Calculations in VASP 6.6.1 with PBE+D4 give the band gap of one candidate at a time. The search covers 14 crystals of three elements. The target is 1.014 eV, within 0.200 eV. The structures were relaxed beforehand with PBEsol, a different method. The mean atomic mass of each candidate is already known:

```
candidate          mean atomic mass (u)
BaHCl (P4/nmm)                       58
SrCaSi (Pnma)                        52
MgCdTe2 (R3m)                        98
Si2N2O (Cmc2_1)                      20
InCu7O4 (C2/m)                       52
Bi2TeO2 (I4/mmm)                    116
Li2AlAg (F-43m)                      37
Cd2SeS (R3m)                         84
Mg2CdAg (Heusler)                    67
ZnGa4Au (Pmn2_1)                     90
Ga4CuAu (Pmn2_1)                     90
InB2N3 (Cmc2_1)                      30
ZnHgSe2 (P6_3mc)                    106
Mg3CdF8 (Cmmm)                       28
```

Among crystals of three elements, a higher mean atomic mass mostly goes with a smaller band gap. Earlier results show this. We use it to pick the next candidate.

First up: InCu7O4, with a band gap of 0.329 eV.

That is too low. So a crystal with a lower mean atomic mass comes next: InB2N3, whose mean atomic mass is 30 u. It gives 0.890 eV.

Close enough. This is the crystal with a result near 1.014 eV, and no more candidates are needed.